### A target band gap among crystals that contain sulfur

The target is a band gap of 3.915 eV, with a tolerance of 0.080 eV. We compute candidates from 11 crystals that contain sulfur one after the other, using PBE0 in VASP. The crystal structures stem from an earlier relaxation with PBE. The mean atomic mass is already known for every candidate. The table lists it:

```
candidate,mean atomic mass (u)
MgCd3Te2S2 (P3m1),85
Cd2PbSe2S (I-4m2),104
NbAg3S4 (P-43m),68
Cd4HgS5 (I-4m2),81
Cd4TeSe2S (P3m1),96
Mg6AlB3S12 (Pm),27
ScAgS2 (R3m),54
Zn3GeTeSe2S (Pm),73
ZrHfS4 (Pmmn),66
Mg3AlBS6 (Pmn2_1),28
ZnCdSeS (I2_12_12_1),72
```

Among crystals that contain sulfur, a higher mean atomic mass has mostly gone together with a smaller band gap in earlier results, and the search makes use of this.

1. We begin with ZnCdSeS and find 2.718 eV.
2. Since the result is too low, we go to a lower mean atomic mass: Mg6AlB3S12, at 27 u, gives 3.862 eV.

This crystal matches the target of 3.915 eV, and the search stops after two runs.